# Finding a chosen band gap among crystals that contain indium

This entry searches 11 crystals that contain indium for one with a band gap of 0.54 eV, within 0.07 eV. Each candidate is calculated in turn with optB88-vdW in CP2K. All calculations start from structures that had already been relaxed with LDA.

The mean atomic mass of each candidate is already known and listed below.

| candidate | structure | mean atomic mass (u) |
|---|---|---|
| GaIn2Sb3 | P3m1 | 110.77 |
| ScInN2 | C2/m | 46.95 |
| Sc3AlIn2N6 | C2/m | 39.63 |
| GaIn2P3 | P3m1 | 65.38 |
| InGaZnO4 | R3m | 44.85 |
| Sc3Al2InN6 | C2/m | 32.31 |
| Al2In2As3P | Pm | 67.42 |
| GaIn2As3 | P3m1 | 87.35 |
| In2Pd8Se | P4/mmm | 105.45 |
| Al2In2As3N | Pm | 65.30 |
| Al2In2SbAs3 | Pm | 78.77 |

For crystals that contain indium, earlier results point to a simple pattern: the mean atomic mass and the band gap tend to move in opposite directions. A higher mean atomic mass mostly means a smaller band gap, and the choice follows from that.

The first crystal calculated is In2Pd8Se. Its band gap is 0.00 eV. Since the result is below the target, a crystal with a lower mean atomic mass comes next. GaIn2As3, at 87.35 u, gives 0.00 eV. That is too low, so the next candidate has a lower mean atomic mass: Al2In2As3P, with 67.42 u. It gives 0.84 eV. Drawing a straight line through the two latest results, the target should lie near a mean atomic mass of 74.54 u. The closest remaining candidate is Al2In2SbAs3 (78.77 u), which yields 0.51 eV. That is close enough to 0.54 eV, which makes this the crystal the search was after.